Using PBEsol in VASP, we look for the biaxial strain in the (001) plane at which the in-plane stress of SrTi2PbO6 (I-42m) equals -1.383 GPa to within 0.300 GPa. Keep in mind that calculations are available only at -1, -0.5, +0.5 and +1 %, so the answer has to be one of these settings.

At +0.5 %, the first calculation yields 1.568 GPa. So far the result is too high. Recall that more stretching needs more tensile stress. Following that, we try -1 % next and obtain -3.184 GPa. Fitting a straight line to the last two results suggests -0.43 %. Rounding to the nearest available setting, we run -0.5 % and get -1.584 GPa. That is close enough to the target of -1.383 GPa, and the search ends after three runs.